### Finding the pressure that gives TaNb5N6 (P-6m2) the wanted lattice parameter a

We want to find the pressure that brings the lattice parameter a of TaNb5N6 (P-6m2) to 2.961 Å, within 0.004 Å. The lattice parameter a is calculated with SevenNet-0, using SevenNet. Calculations can be run only at the following settings: 0, 5, 10 and 20 GPa.

A first run at 0 GPa gives 3.042 Å. With the result too high, the choice of the next setting follows from the fact that pressure usually shortens the lattice parameters. Running 5 GPa gives 3.023 Å. The straight line through the last two points crosses the target at about 21.3 GPa. Running at 20 GPa, the closest available setting, gives 2.961 Å. The value falls within the tolerance of the target, which completes the search in three runs.